### Ga2O3 (C2/m): strain along [100] under uniaxial stress required for a target minimum direct gap

We seek the strain along [100] under uniaxial stress at which the minimum direct gap of Ga2O3 (C2/m) reaches 2.006 eV within 0.010 eV, using calculations with PBE in GPAW with local orbitals. The calculations use structures previously relaxed with PBEsol. Calculations are available only at 0, +1.5, +3 and +4.5 %.

Starting at 0 %, the result is 2.216 eV. The first run, at the limit of the available settings, gave too high a value. Only the settings on one side are left, and +1.5 % is tried next: 2.153 eV. From a straight line through the last two results, the target lies at about +5.0 %. We run at +4.5 %, the nearest setting available, and obtain 2.013 eV. This meets the target within tolerance, which ends the search.